Among 11 films that contain aluminium, we look for one with an electron affinity of 2.545 eV, within 0.100 eV, calculating the electron affinity with r2SCAN in VASP for one candidate at a time.

The mean nearest-neighbour distance of each candidate is known from earlier calculations and is listed below.

| candidate | crystal structure | film | mean nearest-neighbour distance (Å) |
|---|---|---|---|
| Al2BAs3(010) | Imm2 | 17.1 Å | 2.23 |
| YAlO3(11-20) | R-3c | 8.0 Å | 1.93 |
| ZnAlAsSe(11-20) | R3m | 4.0 Å | 2.38 |
| YSc2AlInN5(010) | Imm2 | 9.2 Å | 2.18 |
| AlBN2(11-20) | P3m1 | 7.1 Å | 1.59 |
| Al2GaBi3(010) | Imm2 | 13.5 Å | 2.75 |
| CaAl2O4(010) | P2_1/m | 5.7 Å | 1.93 |
| Al2InSbAs2(100) | Imm2 | 6.3 Å | 2.52 |
| GaAlAs2(100) | Pmn2_1 | 6.0 Å | 2.44 |
| AlGa2As2P(010) | Cm | 4.0 Å | 2.33 |
| Al5SbAs2P2(010) | Imm2 | 6.0 Å | 2.42 |

Earlier work on films that contain aluminium shows that their mean nearest-neighbour distance and electron affinity mostly rise together: a larger mean nearest-neighbour distance tends to mean a larger electron affinity. This informs our choice.

For ZnAlAsSe(11-20), the first candidate, we obtain 3.133 eV.

The value lies above the target, so we move to Al2BAs3(010), whose smaller mean nearest-neighbour distance of 2.23 Å should help. It gives 3.984 eV.

Against expectation, the value for Al2BAs3(010) moved away from the target, so the mean nearest-neighbour distance is only part of the picture. We continue nonetheless. To bring the result down, we pick a crystal with a smaller mean nearest-neighbour distance, namely CaAl2O4(010) (1.93 Å), and obtain 1.201 eV.

The last two results, joined by a straight line, suggest a mean nearest-neighbour distance of about 2.07 Å. Among the remaining crystals, YSc2AlInN5(010) with 2.18 Å is closest. Its result is 2.573 eV.

The result falls within the tolerance, so this is the crystal the search was after.